### Finding the right biaxial strain in the (001) plane for a chosen minimum direct gap in SiGeO4 (P2_1)

We look for the biaxial strain in the (001) plane that gives SiGeO4 (P2_1) a minimum direct gap of 4.258 eV, within 0.004 eV. Each run is a PBE calculation in VASP. Runs were possible at a fixed set of settings only. These were -3, -1.5, 0, +1.5 and +3 %.

We start at 0 %. The result is 4.282 eV. The result is above the target. We need a second point to learn the direction. At -1.5 %, we get 4.296 eV.

Draw a straight line through the last two points. It reaches the target near +2.6 %. At +3 %, the nearest option, the result is 4.216 eV. The runs at 0 % and +3 % bracket the target. The next run is at +1.5 %, between them. The result is 4.257 eV. The value is within the tolerance. No further runs are needed.